The question taken up next concerns LaCuO2 (R-3m): which biaxial strain in the (10-10) plane gives it a volume per atom of 17.62 Å³, to within 0.03 Å³? It is settled by calculations with r2SCAN+D4 in the unnamed plane-wave code. Calculations are available at -1.6, -0.8, 0, +0.8 and +1.6 % and at no other settings.

The search opens with a run at 0 %, which gives 17.96 Å³. The value so far is too high. Since stretching a crystal usually gives it more volume, the next setting is −0.8 %, which gives 17.80 Å³. Fitting a straight line to the last two runs gives an estimate of about −1.70 % for the target. With −1.6 % as the nearest available setting, the result is 17.64 Å³. That is close enough to the target of 17.62 Å³, so no further run is needed.